### Thickness of a film with (100) faces as a control parameter for the minimum direct gap of GeO2 (rutile)

The aim was to identify the thickness of a film with (100) faces at which GeO2 (rutile) has a minimum direct gap of 2.66 eV, within 0.04 eV. To this end, LDA calculations were carried out with VASP 6.6.1. The crystal structures had been relaxed beforehand with PBEsol. The available settings are restricted to 4.4, 6.6, 8.9 and 11.1 Å.

The search was started at 6.6 Å, where 2.32 eV was found. As the result fell short of the target and one run does not indicate the direction, a second calculation was performed at 8.9 Å, yielding 2.10 eV. The direction of the last step was incorrect, and the next run was therefore performed at 4.4 Å. A value of 2.68 eV was found. With this value, the target is reproduced within the tolerance, and the search was terminated.

The table below gives all of the preceding runs, arranged in the order of their execution.

\begin{tabular}{lr}
\hline
thickness (Å) & minimum direct gap (eV) \\
\hline
6.6 & 2.32 \\
8.9 & 2.10 \\
4.4 & 2.68 \\
\hline
\end{tabular}